For AlIn5As2P4 (P3m1), we look for the biaxial strain in the (0001) plane that brings the mean nearest-neighbour distance to 2.5028 Å, allowing a deviation of 0.0020 Å, and we do so by running PBEsol calculations in Quantum ESPRESSO 7.5. The only settings at which we can run the calculation are -3, -2, -1 and 0 %.

The search opens with a run at 0 %, which gives 2.5144 Å.

We know that stretching a crystal usually moves its atoms apart. With the current value too high, this points us toward −1 %, and the run there gives 2.5031 Å. Since this is within the tolerance of the target, the search ends at this point.